Search among crystals that contain bismuth for a target volume per atom

To identify which of 10 crystals that contain bismuth reaches a volume per atom of 30.45 Å³, within 0.70 Å³, the candidates are calculated in turn with PET-OMAD-S in UPET.

Each candidate is listed below with its mean atomic mass, known in advance.

| candidate | mean atomic mass (u) |
|---|---|
| Bi3SbTe3Se3 (Cm) | 136.84 |
| LaBi (rock salt) | 173.94 |
| In2Cu3Bi (Amm2) | 104.88 |
| MgNiBi (half-Heusler) | 97.33 |
| InBi (P4/nmm) | 161.90 |
| NaAg2BiTe4 (I-42m) | 119.76 |
| ScNiBi (half-Heusler) | 104.21 |
| Nb2BiPS4 (P-3m1) | 69.25 |
| BiSe3 (R3m) | 111.47 |
| AlBiH6 (Fm-3m) | 30.25 |

The choice is guided by earlier results for crystals that contain bismuth, in which those with a higher mean atomic mass mostly have a larger volume per atom.

The search starts with LaBi, giving 35.80 Å³.

As the value is too high, Bi3SbTe3Se3 is calculated next, its mean atomic mass being lower at 136.84 u. The result is 30.31 Å³.

The crystal sought is thus found after two runs.